Our task is to find the pressure at which Au (fcc) has a change in volume per atom of -1.4 %, within 0.2 %. Calculations with PBE, run in CP2K, will answer it. Only the settings 1.5, 3, 4.5 and 6 GPa are open to calculation, and no values in between can be tried.

At 1.5 GPa, the starting point, the result is -1.0 %. Starting at an end of the range gave a value that was too high. That leaves a single direction to search in, and the next choice is 4.5 GPa. It yields -2.7 %. With the target between the values at 1.5 GPa and 4.5 GPa, the next setting is 3 GPa. There we find -1.9 %. Here the search cannot succeed. The target of -1.4 % falls between the results for the adjacent settings 1.5 GPa and 3 GPa, and neither is within the tolerance. The nearer result belongs to 1.5 GPa and is -1.0 %. A straight-line estimate puts the target at about 2.2 GPa.